### Finding the share of Ge replaced by Si that gives BaGeO3 (P2_12_12_1) a target lattice parameter c

Runs with PBEsol in Quantum ESPRESSO 7.5 are used to find the share of Ge replaced by Si at which the lattice parameter c of BaGeO3 (P2_12_12_1) equals 12.757 Å within 0.020 Å. Calculations are available only at the following settings: 0, 25, 50, 75 and 100 %.

A first calculation at 0 % yields 12.862 Å. Starting at an extreme setting gave a value above the target. The remaining candidates therefore all lie on one side, and 50 % is tried next. The result is 12.650 Å.

A straight line through the last two runs reaches the target at about 25 %. The nearest available setting is 25 %, which gives 12.761 Å. This lies within the tolerance of the target, so the search ends after three runs.